The target was a lattice parameter c of 13.734 Å for TiNbSi4 (Amm2), with a tolerance of 0.008 Å, and the setting to find was the share of Si replaced by Ge. All runs used PBEsol in VASP. The set of settings open to calculation was 0, 5, 12.5 and 25 %, and nothing else.

At 12.5 %, the first result was 13.645 Å. Too low, and one point was not enough to know the direction. A second run at 5 % gave 13.633 Å. The step had been in the wrong direction, so I turned around and ran 25 % on the other side. That gave 13.733 Å. That was within the tolerance of the target, so the search stopped there.